Search of crystals that contain sulfur for a set value of minimum direct gap

This section records a search among 10 crystals that contain sulfur for one with a minimum direct gap of 0.41 eV, with a tolerance of 0.05 eV. Candidates are calculated one after another with PBEsol using VASP 6.6.1. Earlier calculations provide the formation energy of every candidate, as listed in the following table.

```
candidate,formation energy (eV/atom)
TiS2 (I-42d),-1.032
YCuSO (P-6m2),-1.585
AlGaS3 (Pmn2_1),-0.747
CaMgW2S8 (I-4),-0.702
GeSnPb2S6 (Amm2),-0.371
Cd6TeSeS4 (R3),-0.549
NbAgSO2 (Ima2),-1.508
Ge5Te4S (Cm),-0.119
BeAg2SnS4 (I-42m),-0.423
Li8S3O (Pm-3m),-1.414
```

In earlier results for crystals that contain sulfur, a smaller minimum direct gap was mostly found where the formation energy was higher. This relation, limited to crystals that contain sulfur, is used to select candidates.

1. Beginning with Li8S3O, the result is 2.91 eV.
2. This is too high, so the next candidate has a higher formation energy: GeSnPb2S6, with -0.371 eV/atom. It gives 1.17 eV.
3. The result is above the target, which points to a crystal with a higher formation energy. Ge5Te4S, whose formation energy is -0.119 eV/atom, gives 0.44 eV.

The search therefore ends here, after three runs, with this crystal as the answer.